### Which of the crystals that contain fluorine has the wanted volume per atom: work so far

The question is which of 14 crystals that contain fluorine has a volume per atom of 15.63 Å³, within 0.40 Å³. We calculate the volume per atom with rev-vdW-DF2 in Quantum ESPRESSO, one candidate at a time.

The candidates and their known mean atomic mass are listed in the table.

```
candidate	structure	mean atomic mass (u)
HfAg2MoF12	Cmmm	44.88
Na4SrTe2F2	P4/mmm	52.53
BePbF4	Pnma	48.70
AuBiF4	Cmmm	80.32
BaPbF4	P4/nmm	70.09
TlSbPF	R3m	94.03
MgSiF6	P4/mmm	20.80
ScNbF8	Amm2	28.98
NaF	rock salt	20.99
SnPbF4	C222_1	66.98
WO2F2	Pmc2_1	50.77
GeF2	P2_12_12_1	36.88
WBiF	P-6m2	137.27
SnPbF4	P4/nmm	66.98
```

A useful guide comes from earlier results for crystals that contain fluorine: where the mean atomic mass is higher, the volume per atom is mostly larger as well.

Our first calculation was for SnPbF4 (C222_1). Its volume per atom is 17.97 Å³. The target lies lower, so we went to a crystal with a lower mean atomic mass: Na4SrTe2F2, at 52.53 u, which gives 31.76 Å³. Against the rule of thumb, Na4SrTe2F2 takes us further from the target. Clearly the mean atomic mass is not the only factor. Since the value is too high, we picked MgSiF6, which has a lower mean atomic mass of 20.80 u. The result is 13.61 Å³. A straight line through the last two results puts the target at a mean atomic mass of about 24.33 u. Of the remaining candidates, NaF (20.99 u) comes nearest, and it gives 12.75 Å³. For NaF the value went the wrong way, which shows that the mean atomic mass alone does not decide the outcome. Since the value is too low, we picked GeF2, which has a higher mean atomic mass of 36.88 u. The result is 15.78 Å³. This is within the tolerance, so this crystal is the one sought.